Matching a target longitudinal speed of sound among crystals of space group Pm that contain silicon

Among 8 crystals of space group Pm that contain silicon, we look for one with a longitudinal speed of sound of 6.045 km/s, within 0.070 km/s, calculating each candidate separately with MACE-MPA-0 in MACE 0.3.16. Earlier calculations give the volume per atom for every candidate, as shown in the table.

| candidate | volume per atom (Å³) |
|---|---|
| HfW3Si3Ge | 15.23 |
| NiPd3Pt2SiGe2 | 14.73 |
| Ti3IrSi4 | 14.28 |
| NiPt5SiGe2 | 14.93 |
| PdPt3Si4 | 15.08 |
| Ni3IrSiGe3 | 13.92 |
| PdPt3Si2Ge2 | 15.86 |
| CoNi5Pd2Si8 | 12.68 |

Earlier results for crystals of space group Pm that contain silicon show that those with a larger volume per atom mostly have a lower longitudinal speed of sound. This guides the choice of candidates.

For PdPt3Si4, the first candidate, the calculated longitudinal speed of sound is 4.908 km/s.

This is too low, so a crystal with a smaller volume per atom is tried next: Ni3IrSiGe3, whose volume per atom is 13.92 Å³. It gives 4.924 km/s.

The value falls short of the target, so the next choice is CoNi5Pd2Si8, whose volume per atom is smaller at 12.68 Å³. Its result is 6.259 km/s.

The search ends here without a match. From the results so far and the rule that guided the search, the wanted crystal should have a volume per atom between 12.68 Å³ and 13.92 Å³, but none of the untried candidates falls in that range. The closest result came from CoNi5Pd2Si8, at 6.259 km/s.